# Search over biaxial strain in the (001) plane for a chosen volume per atom of ZrO2 (rutile)

Using MACE-MPA-0+D3(BJ) in MACE, I search for the biaxial strain in the (001) plane that gives ZrO2 (rutile) a volume per atom of 12.98 Å³, with a tolerance of 0.02 Å³. Only the following settings can be used for a run: -1, -0.5, 0, +0.5 and +1 %.

Starting at 0 %, I get 13.14 Å³. The value so far is too high. Since stretching a crystal usually gives it more volume, I moved to -1 %, which gave 12.97 Å³. The search is complete after two runs, as the result falls within the tolerance.